At which biaxial strain in the (110) plane does NiCu3Ru (I4mm) have a volume per atom of 11.483 Å³, within 0.010 Å³? To be answered by PBEsol calculations in VASP. Runs are available only at -2.4, -1.6, -0.8 and 0 %.

The first calculation, at 0 %, gives 11.622 Å³.
Because stretching a crystal usually gives it more volume, a value that is too high calls for a step toward -0.8 %. Run at -0.8 %: 11.551 Å³.
Estimate by straight line: -1.57 %. Next run at -1.6 %: 11.477 Å³.
That meets the tolerance. No further runs needed.